Calculations with PET-OMat-S, performed in UPET 0.3.1, are used to determine the pressure at which CaCN2 (R-3m) attains a lattice parameter c of 14.797 Å, within 0.005 Å. Runs are restricted to the settings 0, 2, 4, 6 and 8 GPa.

The search begins at 0 GPa, where the result is 14.836 Å. At this stage the result was too high. It is known that pressure usually shortens the lattice parameters. Accordingly, the search moved to 2 GPa, where the calculated value was 14.797 Å. This satisfies the tolerance. In total the search comprised two runs.